**Target lattice parameter a for Nb (bcc): scan of share of Nb replaced by W**

The lattice parameter a of Nb (bcc) is to reach 3.206 Å within 0.006 Å. The share of Nb replaced by W needed is found by calculations with PBEsol in VASP. Only the settings 0, 25, 50, 75 and 100 % are available for runs.

Starting at 100 %, the result is 3.156 Å.

75 % is tried next, as the first run, made at the outermost setting, came out too low and left settings on one side only. Result: 3.179 Å.

By a straight line through the last two runs, the target lies at about 46 %. Run at 50 %, the nearest available: 3.206 Å.

That matches 3.206 Å within tolerance, and the search stops here, after three runs.

The table lists every run in the order performed.

```
share replaced (%)  a (Å)
100                 3.156
75                  3.179
50                  3.206
```